This section looks for the biaxial strain in the (100) plane that brings the density of Hf2GeSnO8 (Immm) to 8.231 g/cm³ within 0.008 g/cm³. Each run is a PET-OMAD-S+D3(BJ) calculation in UPET 0.3.1. The settings we are able to run are -0.5, 0, +0.5 and +1 %, and no others.

The first run, at 0 %, gives 8.177 g/cm³. We know that stretching a crystal usually lowers its density. With the current value too low, that points towards -0.5 %, and the run there gives 8.233 g/cm³. That is close enough to 8.231 g/cm³, and the search ends after two runs.